For Nb2SiC (Pmmn), the pressure is sought at which the lattice parameter b equals 4.6890 Å within a tolerance of 0.0060 Å. The calculations are done with PBE in VASP. Calculations can be carried out only at the following settings: 0, 4, 8, 12 and 16 GPa.

At 4 GPa, the first calculation yields 4.7520 Å.

The current value is too high. It is known that pressure usually shortens the lattice parameters, so the search continues with 12 GPa, which yields 4.6913 Å.

This lies within the tolerance of the target value, and no further runs are needed.